### Density of WMoTe3S (P3m1) as a function of strain along [1-100] under uniaxial stress

The goal is a density of 7.829 g/cm³ for WMoTe3S (P3m1), within 0.009 g/cm³. The setting varied is the strain along [1-100] under uniaxial stress. Calculations use rVV10 in the unnamed code. Runs are possible only at the following settings: -2, -1, 0, +1 and +2 %.

The search starts at 0 %. The result is 7.905 g/cm³.

The value so far is too high. Since stretching a crystal usually lowers its density, the next setting is taken from the side this points to. That setting is +2 %. It gives 7.812 g/cm³.

One result at 0 % and one at +2 % lie on either side of the target. A run at +1 % falls between these settings. Its result is 7.857 g/cm³.

For +1 % and +2 %, the two results lie on opposite sides of 7.829 g/cm³. These settings are neighbours, so no setting in between can be tried. Neither result is within the tolerance. The closer one is 7.812 g/cm³, from +2 %. Linear interpolation gives an estimate of about +1.6 %.

The following table summarizes every run. Rows follow the order in which the runs were made.

```
strain (%)  density (g/cm³)
0                     7.905
2                     7.812
1                     7.857
```